Candidates from 14 crystals of space group P4/mmm are calculated one by one with PET-MAD-S 1.6 in UPET 0.3.1 until one has a density of 8.4 g/cm³ within 0.2 g/cm³. Each candidate's mean atomic mass, already known, is listed in the table.

\begin{tabular}{lr}
\hline
candidate & mean atomic mass (u) \\
\hline
LaIn5Ir & 129.3 \\
ZrMoC2 & 52.8 \\
NaLaPb2O6 & 67.2 \\
SrMg2Al & 40.8 \\
Rb2Sn2H5Br & 49.3 \\
Ba4Ti5PbO15 & 49.4 \\
CaAg2IN & 79.3 \\
MoTe3O12 & 41.9 \\
LuAlIn2 & 107.9 \\
Ca2SO & 32.1 \\
Pb2TeSe & 155.2 \\
K2CaZnF6 & 29.8 \\
HfTi3N4 & 47.3 \\
VAl & 39.0 \\
\hline
\end{tabular}

Earlier results for crystals of space group P4/mmm show that those with a higher mean atomic mass mostly have a higher density, which guides the choice. The search begins with NaLaPb2O6, with a density of 7.5 g/cm³. The value falls short of the target, so CaAg2IN, with a higher mean atomic mass of 79.3 u, comes next and gives 6.5 g/cm³. CaAg2IN moved away from the target despite the rule of thumb, showing that the mean atomic mass does not decide alone. The search continues. A higher mean atomic mass should raise the result, so LuAlIn2 (107.9 u) is calculated next, giving 8.3 g/cm³. This crystal matches the target of 8.4 g/cm³ within tolerance and is the one sought, found after three runs.